The question addressed here is at which biaxial strain in the (0001) plane the mean nearest-neighbour distance of CaCuP (P6_3/mmc) comes to 2.5420 Å within 0.0030 Å. Calculations with PBEsol in VASP 6.6.1 provide the answer. Runs can be carried out at -1.5, -0.75, 0, +0.75 and +1.5 %, and at no other setting.

Starting at -0.75 %, the calculation returns 2.5265 Å. Physical reasoning fixes the next step. The present value is too low, and stretching a crystal usually moves its atoms apart, so the search continues with +0.75 %, giving 2.5533 Å.

A linear estimate from the last two results places the target near +0.12 %. The closest setting available, 0 %, yields 2.5399 Å. This satisfies the tolerance, which concludes the search.